Which of the crystals of space group P4mm has the wanted formation energy

We are looking for a crystal among 14 crystals of space group P4mm whose formation energy is -0.820 eV/atom, give or take 0.100 eV/atom. Each candidate is calculated separately with PBE+D3(BJ) in GPAW. The following table gives the known mean atomic mass for each candidate.

<table>
<tr><th>candidate</th><th>mean atomic mass (u)</th></tr>
<tr><td>ZnCdSnO3</td><td>57.4</td></tr>
<tr><td>AlCuCl2F2</td><td>33.2</td></tr>
<tr><td>CuSbCl2F2</td><td>49.0</td></tr>
<tr><td>Ca2CdSnF8</td><td>38.6</td></tr>
<tr><td>CuSn3O4</td><td>60.5</td></tr>
<tr><td>KYScTaO6</td><td>45.0</td></tr>
<tr><td>InAuO2</td><td>85.9</td></tr>
<tr><td>In4Au3Sn</td><td>146.1</td></tr>
<tr><td>AgSbO2</td><td>65.4</td></tr>
<tr><td>Ca2CdSnCl8</td><td>49.6</td></tr>
<tr><td>Mg2CdSn3O6</td><td>51.1</td></tr>
<tr><td>Cu4Te3Se</td><td>89.5</td></tr>
<tr><td>ScCuBr2F2</td><td>51.1</td></tr>
<tr><td>ScCuI2F2</td><td>66.7</td></tr>
</table>

Earlier results for crystals of space group P4mm show that those with a higher mean atomic mass mostly have a higher formation energy. We use this to guide the choice.

1. For ScCuBr2F2, the first crystal we try, the result is -2.134 eV/atom.
2. That is too low, so we move to a crystal with a higher mean atomic mass: InAuO2, at 85.9 u. It gives -0.289 eV/atom.
3. A straight line through the last two results puts the target at a mean atomic mass of about 75.9 u. Among the remaining candidates, ScCuI2F2 comes nearest (66.7 u), and it gives -2.039 eV/atom.

The search stops here with no hit. Judging from the results and the selection rule, the mean atomic mass of the wanted crystal should lie between 66.7 u and 85.9 u, and no candidate left on the list has a mean atomic mass in that window. For reference, the nearest value came from InAuO2: -0.289 eV/atom.